Task: find which of 11 crystals of space group P4/mmm has a maximum zone-centre phonon frequency without LO shift of 338.30 cm⁻¹, within 20.00 cm⁻¹. Maximum zone-centre phonon frequency without LO shift calculated one candidate at a time with SevenNet-0 in SevenNet 0.13.0. Table of candidates with mean atomic mass, known in advance:

```
candidate      mean atomic mass (u)
Zn2PdPt                       108.1
HfVN2                          64.4
Ba2Sn3PbO9                     65.5
LaGa2BiO6                      58.3
Ba4ZrHfNb2O12                  59.8
Ba3Zr2NbO9                     55.4
BaCaSn2O6                      51.1
Y2ScAlO6                       34.6
Ba2LiAlO4                      46.6
ZrTiCN                         41.3
Sr3ZrTi2O9                     39.6
```

For crystals of space group P4/mmm, earlier results give a trend: where the mean atomic mass is higher, the maximum zone-centre phonon frequency without LO shift is mostly lower. The choice of candidates follows this.

Began with Ba2LiAlO4, which gives 841.40 cm⁻¹. Above target. The next candidate, Zn2PdPt, has a higher mean atomic mass of 108.1 u and returns 177.88 cm⁻¹. This is too low, so the next candidate has a lower mean atomic mass: Ba2Sn3PbO9, with 65.5 u. It gives 682.45 cm⁻¹. Result of the search: none. The target was 338.30 cm⁻¹, and the results together with the guiding rule narrowed the mean atomic mass of the wanted crystal to the range 65.5 u to 108.1 u. The untried candidates all lie outside it. Of the three runs made, the one for Zn2PdPt came nearest, with 177.88 cm⁻¹.